The question is which of 11 crystals of four elements reaches a formation energy of -3.6577 eV/atom, to within 0.1000 eV/atom. Each candidate is calculated separately with r2SCAN, using VASP.

From earlier calculations, the mean nearest-neighbour distance of every candidate is already known:

| candidate | mean nearest-neighbour distance (Å) |
|---|---|
| YSc2AlO6 (R-3) | 2.00 |
| KLaSn2O6 (P4/mmm) | 2.19 |
| GaIn2Te2Se (Immm) | 2.92 |
| NaLaPb2O6 (P4/mmm) | 2.27 |
| Li3Fe3PdO8 (R-3m) | 2.04 |
| Hf2SnPb3O9 (Amm2) | 2.10 |
| Ge3Sb2Te3Se3 (Cm) | 2.68 |
| Cs3RbPt2Cl12 (P-4m2) | 2.62 |
| In2NiCu4Ag (Pm) | 2.60 |
| Al4AgAu2Pt (P2_1) | 2.54 |
| Sr2CdSi2O7 (P-42_1m) | 1.82 |

To decide which candidate to try, we use what is known about crystals of four elements. Earlier results show that those with a larger mean nearest-neighbour distance mostly have a higher formation energy.

1. The first candidate is Hf2SnPb3O9. Its formation energy comes out as -2.4468 eV/atom.
2. This is too high, so the next candidate should have a smaller mean nearest-neighbour distance. We take YSc2AlO6, whose mean nearest-neighbour distance is 2.00 Å. It gives -3.6160 eV/atom.

The value is within the tolerance. This crystal is therefore the one sought, and the search ends after two runs.